### Looking among films that contain nitrogen for one with a given ionisation energy

The question is which of 8 films that contain nitrogen has an ionisation energy of 6.016 eV, within 0.070 eV. The ionisation energy is calculated for one candidate at a time with LDA in SIESTA. The geometries used here come from an earlier relaxation with PBE.

Earlier calculations already give the band gap for every candidate, as listed here:

```json
[
  {"candidate": "ScInN2(001)", "crystal structure": "–", "film": "9 Å, In at the surface", "band gap (eV)": 0.346},
  {"candidate": "InAlN2(11-20)", "crystal structure": "P3m1", "film": "5.0 Å", "band gap (eV)": 0.647},
  {"candidate": "Nb3N5(001)", "crystal structure": "Cmcm", "film": "15.5 Å", "band gap (eV)": 0.807},
  {"candidate": "Si2N2O(010)", "crystal structure": "Cmc2_1", "film": "11.1 Å", "band gap (eV)": 2.939},
  {"candidate": "Al2GaInN4(100)", "crystal structure": "I-4", "film": "11.5 Å", "band gap (eV)": 0.404},
  {"candidate": "ZnSiN2(11-20)", "crystal structure": "R3m", "film": "6.2 Å", "band gap (eV)": 1.519},
  {"candidate": "Sc3InN4(11-20)", "crystal structure": "R-3m", "film": "6.5 Å", "band gap (eV)": 0.901},
  {"candidate": "ZnGeN2(11-20)", "crystal structure": "R3m", "film": "8.1 Å", "band gap (eV)": 0.392}
]
```

Since earlier results for films that contain nitrogen show that a larger band gap mostly comes with a higher ionisation energy, that relation is used to decide which candidate to try.

The search begins with Nb3N5(001), for which the ionisation energy is 4.913 eV.

Being too low, this calls for a candidate with a band gap that is larger. ZnSiN2(11-20), at 1.519 eV, gives 5.839 eV.

The value falls short, so the next choice is Si2N2O(010), whose band gap of 2.939 eV is larger. Its result is 6.858 eV.

Unfortunately this one ends without a hit. Every result so far, read together with the rule that steered the search, points to a band gap between 1.519 eV and 2.939 eV, and none of the candidates we haven't tried yet lies in that range. For the record, ZnSiN2(11-20) came closest to 6.016 eV with 5.839 eV.